At which biaxial strain in the (0001) plane does the strain normal to the plane of TaN (WC type) reach −0.4 %, within 0.1 %? We answer this with PBEsol calculations in the unnamed code. Keep in mind that runs can be done at -2.4, -1.2, +1.2 and +2.4 % and nowhere in between.

A first run at −1.2 % gives 0.5 %.

The value is too high. Since a crystal that is stretched in a plane usually gets thinner across it, the next setting to try is +1.2 %, which gives −0.4 %.

That is close enough to the target of −0.4 %, and we are done after two runs.